**Finding the pressure that gives Ta2O5 (I4/mmm) a wanted band gap**

I ask at which pressure the band gap of Ta2O5 (I4/mmm) reaches 1.69 eV, within 0.01 eV, and answer it with AM05 calculations in ABINIT. Before these calculations I relaxed the crystal structures with a different method, PBE. The available settings are limited to 0, 2.5, 5 and 10 GPa. No other settings can be run.

Beginning with 0 GPa, I get 1.60 eV. The first run used a setting at one end of the available range, and its result was too low. Only the settings on one side of it are left, so I run 2.5 GPa next. It gives 1.64 eV. A straight line through the last two runs reaches the target at about 5.6 GPa. The nearest setting available is 5 GPa, which gives 1.69 eV. This meets the target of 1.69 eV within the tolerance, so no further run is needed.